Which of 15 crystals of three elements has a minimum direct gap of 5.40 eV, within 0.20 eV? The minimum direct gap is calculated for one candidate at a time, with HSEsol in VASP. Prior to these calculations, all structures were relaxed with PBEsol. Below, the mean atomic mass, already known for every candidate, is listed.

| candidate | structure | mean atomic mass (u) |
|---|---|---|
| ScGaO3 | R32 | 33 |
| PbZrO3 | Amm2 | 69 |
| GeSn3O8 | R-3 | 46 |
| Ga2SbAs | P-4m2 | 84 |
| Si3SnO8 | Cmmm | 28 |
| MgZnO2 | R-3m | 30 |
| MgHg3S4 | Pm | 94 |
| LiNbO2 | P6_3/mmc | 33 |
| HfSnS3 | Pnma | 79 |
| Li3VO4 | Pmn2_1 | 17 |
| HfGeO4 | P2/c | 53 |
| ZrTiO4 | I-4m2 | 34 |
| ZrSiO4 | F-43m | 31 |
| GaIn2As3 | Cc | 87 |
| Al2InP3 | P3m1 | 44 |

For crystals of three elements, earlier results indicate that the minimum direct gap mostly falls as the mean atomic mass rises. Candidates were therefore chosen on this basis.

1. First, MgHg3S4 is calculated, giving a minimum direct gap of 1.16 eV.
2. With the result too low, Al2InP3 is taken next, as its mean atomic mass of 44 u is lower. It gives 2.73 eV.
3. The last value lies below the target. Moving to a lower mean atomic mass, Li3VO4 (17 u) is calculated, and 5.74 eV is obtained.
4. A straight line through the last two results puts the target at a mean atomic mass of about 20 u. Of the remaining candidates, Si3SnO8 comes closest with 28 u, and it gives 5.26 eV.

The target of 5.40 eV is matched within the tolerance by this crystal, and the search was closed after four runs.